Using PET-OMat-S in UPET, calculate the shear modulus of 16 crystals of space group P6_3/mmc one by one until one comes to 30.7 GPa within 4.0 GPa. Previously calculated volume per atom per candidate:

| candidate | volume per atom (Å³) |
|---|---|
| CeAl3NiPd | 17.3 |
| Al3Rh | 15.6 |
| HfAg3 | 18.9 |
| TiRe2 | 16.4 |
| GdCuSb | 22.7 |
| Nb2AlC | 14.8 |
| Ba3NaP | 55.1 |
| LaIr3SiGe | 17.5 |
| ScTl3C3 | 17.4 |
| RuMoN2 | 10.0 |
| MgCl2 | 26.5 |
| Ac3Ge | 35.1 |
| MgBr2 | 32.3 |
| HfNb4C3 | 13.9 |
| Mg3Sn | 22.7 |
| MgI2 | 42.1 |

Earlier results for crystals of space group P6_3/mmc show that those with a larger volume per atom mostly have a lower shear modulus. Used this to choose the next candidate. Run 1: MgCl2, with a shear modulus of 11.2 GPa. Going to a smaller volume per atom because the value is too low: HfAg3, volume per atom 18.9 Å³, result 29.5 GPa. Match found: this is the crystal that was looked for. Search closed.